A screen of crystals of space group Cm by band gap

Out of 13 crystals of space group Cm, which one has a band gap of 1.060 eV (within 0.100 eV)? To find out, we calculated the band gap for the candidates one after the other, using HSE06@PBE in GPAW. For the crystal structures we relied on a previous relaxation done with PBEsol.

For every candidate the mean atomic mass is already known, and we list it here.

```
candidate,mean atomic mass (u)
Mg3HgO4,42.19
GaInBN3,39.56
Mg4Zn3O7,28.95
GaIn5As3P3,80.13
AlGa2SbAs2,73.01
AlIn3As4,83.89
Si7Sn5,65.85
Al2GaIn2As5,72.79
Cd6TeSe2S3,88.02
Al3Ga2P4N,35.83
Al3InN4,31.47
Al2In3SbAs4,81.99
KYHg2Cl8,67.73
```

Previous results for crystals of space group Cm suggest that the mean atomic mass and the band gap tend to move in opposite directions: a higher mean atomic mass mostly means a smaller band gap. We let this guide our choice.

We started with AlIn3As4, which gives 0.855 eV. This is lower than we want, so we went to Al2In3SbAs4, whose mean atomic mass of 81.99 u is lower. We get 0.996 eV. Since this is within the tolerance of the target, we can stop here.